### Longitudinal speed of sound of crystals that contain cadmium and selection of a candidate

The aim is to identify which of 9 crystals that contain cadmium has a longitudinal speed of sound of 3.181 km/s, within 0.050 km/s. The longitudinal speed of sound is calculated for one candidate at a time with PET-OMat-S+D3(BJ) in UPET. For guidance, the mean atomic mass of every candidate, known in advance, is tabulated below.

```json
[
  {"candidate": "Lu2CdS4 (spinel)", "mean atomic mass (u)": 84.4},
  {"candidate": "Cd2AsI (R3m)", "mean atomic mass (u)": 106.7},
  {"candidate": "CdMoSiO6 (P312)", "mean atomic mass (u)": 36.9},
  {"candidate": "ZnCd3Se3S (Amm2)", "mean atomic mass (u)": 83.9},
  {"candidate": "CdAsP (I2_12_12_1)", "mean atomic mass (u)": 72.8},
  {"candidate": "Mg2Cd2HgSe5 (C2)", "mean atomic mass (u)": 86.9},
  {"candidate": "Cd4HgSe5 (Imm2)", "mean atomic mass (u)": 104.5},
  {"candidate": "Cd2Hg2Te3Se (Cm)", "mean atomic mass (u)": 136.0},
  {"candidate": "Cd6Te2SeS3 (P31m)", "mean atomic mass (u)": 92.1}
]
```

Among crystals that contain cadmium, a higher mean atomic mass has mostly been found together with a lower longitudinal speed of sound in earlier results, and the search is guided accordingly. A first calculation for CdMoSiO6 gave a longitudinal speed of sound of 6.293 km/s. To bring the value down, the search moved to a higher mean atomic mass: Cd2AsI, with 106.7 u, gave 2.532 km/s. A linear estimate from the last two points places the target near a mean atomic mass of 94.7 u. The closest remaining candidate is Cd6Te2SeS3, at 92.1 u, which yielded 3.489 km/s. Joining the last two results by a straight line, the target corresponds to a mean atomic mass of approximately 96.8 u. The calculation for Cd4HgSe5, the nearest remaining candidate at 104.5 u, gave 3.349 km/s. The search was ended without a match. On the basis of the results so far and the rule that guided the search, the wanted crystal is expected to have a mean atomic mass between 104.5 u and 106.7 u, but none of the untried candidates falls in that range. The closest result was obtained for Cd4HgSe5, at 3.349 km/s.